## Screening crystals of space group P3m1 for a target maximum atomic spin moment

Calculations with r2SCAN in VASP are used to identify which of 10 crystals of space group P3m1 has a maximum atomic spin moment of 0.66 μB, within 0.02 μB. The candidates are treated one at a time. The calculations were performed on structures relaxed beforehand with PBE+D3(BJ). The following table lists the density of states near the Fermi level of the candidates, taken from earlier calculations.

| candidate | DOS within 0.2 eV of the Fermi level (states/eV per atom) |
|---|---|
| TaReTeSe3 | 0.5 |
| VSn2Se3S3 | 0.3 |
| ReWTeSe3 | 0.3 |
| VWSeS3 | 0.1 |
| Ti2VSe2S4 | 0.3 |
| VReTeS3 | 0.5 |
| NbReSe2S2 | 0.6 |
| V2SeS3 | 0.2 |
| VWTeS3 | 0.3 |
| VWSe3S | 0.1 |

In earlier results for crystals of space group P3m1, the density of states near the Fermi level and the maximum atomic spin moment mostly move in opposite directions: a higher density of states near the Fermi level goes with a smaller maximum atomic spin moment. This is used to select candidates.

The search begins with VSn2Se3S3, which gives 1.45 μB.

Since the value is too high, a candidate with a higher density of states near the Fermi level follows, namely NbReSe2S2 with 0.6 states/eV per atom. The calculation gives 0.52 μB.

Since the value is too low, a candidate with a lower density of states near the Fermi level follows, namely TaReTeSe3 with 0.5 states/eV per atom. The calculation gives 0.67 μB.

This crystal is the one looked for, and no further candidates need to be examined.